I looked for a crystal among 10 point defects in crystals that contain silver whose defect formation energy is 0.814 eV to within 0.100 eV, computing one at a time with PBEsol in the unnamed plane-wave code. Earlier calculations give the maximum shift of a host atom of each candidate:

```
candidate	crystal structure	defect	max. shift of a host atom (Å)
InAgS2	Fdd2	In interstitial, −1% biaxial strain in the (110) plane, cell of 33 atoms	1.98
AgMo3	P2/m	Mo-on-Ag antisite, cell of 24 atoms	0.12
CoAg	R-3m	Co-on-Ag antisite, cell of 32 atoms	0.14
CoAgO2	P6_3/mmc	Co vacancy, cell of 31 atoms	0.14
Cs2InAgBr3Cl3	Fmm2	Cl vacancy (4-fold site), cell of 29 atoms	0.22
GaInAg2Se4	I-4	Se vacancy, cell of 31 atoms	0.88
InAgGeSe4	I-4	Ag vacancy, cell of 34 atoms	0.20
AlCd2AgTe4	Pmm2	Te vacancy (next to 2 Al and 2 Cd), cell of 31 atoms	0.94
AlCoAg	I4mm	Ag vacancy, cell of 26 atoms	0.10
Cs2AlAgCl6	Fm-3m	Ag vacancy, cell of 39 atoms	0.10
```

Going by past results for point defects in crystals that contain silver, those with a larger maximum shift of a host atom mostly show a higher defect formation energy, and the candidate is chosen accordingly.

I started with the Se vacancy in GaInAg2Se4. Its defect formation energy comes out as 2.119 eV. Too high. A smaller maximum shift of a host atom should help, so the Co-on-Ag antisite in CoAg (0.14 Å) comes next and yields 0.771 eV. So this one matches 0.814 eV, and the search ends here.